We have 10 films with (11-20) faces and want one with a surface energy of 0.902 J/m², within 0.090 J/m². The surface energy is calculated for one candidate at a time, with PET-MAD-S 1.6 using UPET. For each candidate, the mean nearest-neighbour distance is known from earlier calculations:

```
candidate,crystal structure,film,mean nearest-neighbour distance (Å)
CdHgTeSe(11-20),P3m1,4.5 Å,2.636
HfTiCN(11-20),R3m,6.3 Å,2.028
CuAg(11-20),R-3m,6.9 Å,2.581
PtTe(11-20),R-3m,7.9 Å,2.599
Al2InAsP2(11-20),P3m1,6.0 Å,2.388
ZrTaNb2N4(11-20),P3m1,6.0 Å,2.104
GeSiC2(11-20),R3m,9.5 Å,1.712
MgZn2Te3(11-20),P3m1,4.4 Å,2.599
Mg4AlSb(11-20),R-3m,7.0 Å,2.788
Ga5As4P(11-20),R3m,4.0 Å,2.376
```

In earlier results for films with (11-20) faces, the mean nearest-neighbour distance and the surface energy have mostly moved in opposite directions, so that a larger mean nearest-neighbour distance usually means a lower surface energy. We follow this pattern when choosing the next candidate. We begin with ZrTaNb2N4(11-20). Its surface energy comes out as 2.605 J/m². This is above the target. A larger mean nearest-neighbour distance should help. CdHgTeSe(11-20) has a mean nearest-neighbour distance of 2.636 Å, and its result is 0.197 J/m². A linear estimate from the two most recent results suggests a mean nearest-neighbour distance of roughly 2.480 Å. The closest candidate left is Al2InAsP2(11-20), at 2.388 Å, which yields 0.871 J/m². This crystal therefore meets the target, and the search stops after three runs.